This search targets a transverse speed of sound of 2.622 km/s (within 0.050 km/s) among 12 crystals that contain sulfur. I calculate candidates one by one with PET-OMat-S in UPET 0.3.1.

I use the known mean atomic mass of the candidates, given below, to guide the search.

\begin{tabular}{lrr}
\hline
candidate & structure & mean atomic mass (u) \\
\hline
Ti4TeSe2S5 & Cm & 53.11 \\
Co2NiS4 & C2/m & 43.54 \\
ZnCd5Se4S2 & P3m1 & 83.95 \\
Na6SeS2 & I4/mmm & 31.23 \\
MgCdHg3S5 & Imm2 & 89.88 \\
MgCu2SiS4 & I-42m & 38.47 \\
Al2Ga2Se3S3 & P1 & 52.65 \\
Pb4Te2SeS & P2/m & 149.38 \\
Al2CuAgS4 & I-4 & 44.20 \\
Cd6Te3Se2S & C2/m & 103.94 \\
GeSn2S3 & P-3m1 & 67.70 \\
SnPb3S4 & Cmmm & 108.57 \\
\hline
\end{tabular}

In earlier results for crystals that contain sulfur, candidates with a higher mean atomic mass mostly showed a lower transverse speed of sound. I choose the next candidate accordingly.

The first candidate is Ti4TeSe2S5, for which I obtain 2.304 km/s.

The result falls short of the target. I therefore choose Na6SeS2, whose mean atomic mass is lower at 31.23 u, and obtain 2.632 km/s.

I therefore take this crystal as the one I was looking for, since its result meets the target within the tolerance. In total I made two runs.